Finding the strain along [001] under uniaxial stress that gives GeS (Pnma) a target minimum direct gap

The aim is to find the strain along [001] under uniaxial stress that brings the minimum direct gap of GeS (Pnma) to 2.021 eV, with a tolerance of 0.009 eV. Runs were done with GLLB-SC in GPAW. Geometries were taken from a previous relaxation with rev-vdW-DF2. Apart from -2, -1, 0, +1 and +2 %, no settings are accessible to the runs.

Starting at 0 %, the result is 1.980 eV. As the result is too low and the direction is not yet clear from one point, -2 % was tried as well. This gives 1.902 eV. A straight line through the last two runs reaches the target at about +1.1 %. The nearest available setting is +1 %, which gives 2.017 eV. This falls within the tolerance, so the search is complete after three runs.